# Crystals of space group R3m that contain nitrogen with a specified lattice parameter a

Target: lattice parameter a = 2.8646 Å ± 0.0100 Å. Candidates: 10 crystals of space group R3m that contain nitrogen. Method: rev-vdW-DF2 in VASP 6.6.1, one candidate per run. For every candidate the mean atomic mass is available in advance:

```
candidate,mean atomic mass (u)
GaInSbN,80
GaAuIN,102
AlGaSbN,58
Ga3Sb2As2N3,64
ScAuIN,96
RuSnN2,62
GaB3As2N2,35
AuBiHN,105
AlBN2,16
BaRuN2,67
```

For crystals of space group R3m that contain nitrogen, earlier results indicate that the lattice parameter a is mostly larger where the mean atomic mass is higher. The search uses this as a guide.

The first candidate is BaRuN2, with a lattice parameter a of 3.4441 Å. The result exceeds the target. The next candidate has a lower mean atomic mass: AlBN2 (16 u), giving 2.8590 Å. The tolerance is met, and this crystal is the one looked for. The search took two runs.